This section identifies a crystal among 10 crystals that contain sodium whose minimum direct gap equals 1.094 eV within 0.100 eV. Each candidate is calculated in turn with PBEsol in FLEUR. Before computing these values, we optimize the structures with r2SCAN.

We list the known mean atomic mass of the candidates below.

```
candidate      structure  mean atomic mass (u)
Na2Se       antifluorite                  41.7
Na3BrCl2          I4/mmm                  36.6
BaNaHfNbO6         F-43m                  52.8
Na2PtI6            Fm-3m                 111.4
Rb2NaAlF6          Fm-3m                  33.5
Cs2NaLaCl6        P4/mmm                  64.0
NaTlCl3            Fm-3m                  66.7
Na2SnCl6           Fm-3m                  41.9
NaIrS2             P-3m1                  69.8
NaLi2As          Heusler                  27.9
```

The choice of candidates follows a trend seen in earlier results for crystals that contain sodium. In these, a higher mean atomic mass usually comes with a smaller minimum direct gap. For Rb2NaAlF6, the first candidate, the calculation gives 7.080 eV. Since the result is too high, the next candidate has a higher mean atomic mass. Na2PtI6 (111.4 u) gives 0.198 eV. Since the result is too low, the next candidate has a lower mean atomic mass. NaIrS2 (69.8 u) gives 1.149 eV. This makes it the crystal sought, and the search stops here.